Locating a prescribed maximum zone-centre phonon frequency without LO shift among crystals of four elements

We seek, among 12 crystals of four elements, one whose maximum zone-centre phonon frequency without LO shift is 383.8 cm⁻¹ within 20.0 cm⁻¹, calculating the maximum zone-centre phonon frequency without LO shift of one candidate at a time with PET-OMat-S in UPET 0.3.1.

Values of volume per atom from earlier calculations are as follows.

| candidate | structure | volume per atom (Å³) |
|---|---|---|
| Nb2MoSi5Ge | Cm | 14.71 |
| MgCd3SeS3 | R3m | 26.25 |
| ZrTiIrMo | F-43m | 16.65 |
| ZrTaMo2Si4 | Pmm2 | 15.91 |
| In4SbP2N | Pmm2 | 25.34 |
| MgCd2Se2S | Imm2 | 27.49 |
| NiIrSiGe | Pm | 14.29 |
| GaB2SbN2 | P3m1 | 11.97 |
| Rb2Na2PCl | R-3m | 39.56 |
| Pd2PtRuSi8 | Pmm2 | 15.90 |
| Hf2Ti2C3N | R-3m | 11.24 |
| Zn3HgTe3Se | R3m | 29.85 |

The choice is guided by earlier results for crystals of four elements, in which those with a larger volume per atom mostly have a lower maximum zone-centre phonon frequency without LO shift.

The first candidate is Pd2PtRuSi8. Its maximum zone-centre phonon frequency without LO shift: 359.9 cm⁻¹. The result falls short of the target. Next: Nb2MoSi5Ge, whose volume per atom is smaller (14.71 Å³). Result: 371.1 cm⁻¹. 371.1 cm⁻¹ for Nb2MoSi5Ge is within the tolerance. Search finished after two runs.